# A wanted longitudinal speed of sound among crystals of two elements

Question: which of 15 crystals of two elements reaches a longitudinal speed of sound of 6.84 km/s, within 0.20 km/s? Candidates are taken one by one and calculated with vdW-DF-C09 in SIESTA.

We already have the mean atomic mass for all candidates, as listed here.

```
candidate            mean atomic mass (u)
ZnO (rock salt)                     40.69
Mg3P2 (P-3m1)                       26.97
VRh3 (Cu3Au type)                   89.92
LaAg (CsCl type)                   123.39
WO3 (ReO3 type)                     57.96
PdSe2 (Pa-3)                        88.12
HfZn2 (cubic Laves)                103.08
IrO2 (Pa-3)                         74.74
ZnO (zinc blende)                   40.69
SiGe (zinc blende)                  50.36
PdPb2 (I4/mmm)                     173.61
RuW (WC type)                      142.45
Al2Ru (I4/mmm)                      51.68
SrH2 (Pnma)                         29.88
SiSn (zinc blende)                  73.40
```

Earlier results for crystals of two elements show that those with a higher mean atomic mass mostly have a lower longitudinal speed of sound. This guides the choice of the next candidate. The search begins with PdPb2, whose longitudinal speed of sound is 2.56 km/s. Since the value lies below the target, we take SiGe, whose mean atomic mass is lower at 50.36 u. Its result is 6.30 km/s. Through the last two results a straight line suggests a mean atomic mass near 32.56 u. SrH2, at 29.88 u, is the nearest of the remaining candidates and gives 4.69 km/s. SrH2 does not follow the rule of thumb: its result is further from the target. Other factors besides mean atomic mass play a part, so we go on. Since the value lies below the target, we take Mg3P2, whose mean atomic mass is lower at 26.97 u. Its result is 6.80 km/s. This crystal is the one that was looked for, so the search stops here.